This search asks at which biaxial strain in the (0001) plane the mean nearest-neighbour distance of SiPbC2 (R3m) reaches 1.9634 Å, within 0.0007 Å. CHGNet 0.3.0+D3(BJ) calculations in the chgnet package answer it. Runs exist only at the following settings: -3, -2, -1 and 0 %.

A first run at 0 % returns 1.9782 Å. Because the value is too high and stretching a crystal usually moves its atoms apart, the search chooses -2 % next. That run returns 1.9687 Å. From a linear estimate through the last two points, the target lies near -3.1 %. We take -3 %, the nearest setting, and get 1.9639 Å. With this result inside the tolerance, the search is complete.

Here, in chronological order, are all the runs covered above.

| strain (%) | mean nearest-neighbour distance (Å) |
|---|---|
| 0 | 1.9782 |
| -2 | 1.9687 |
| -3 | 1.9639 |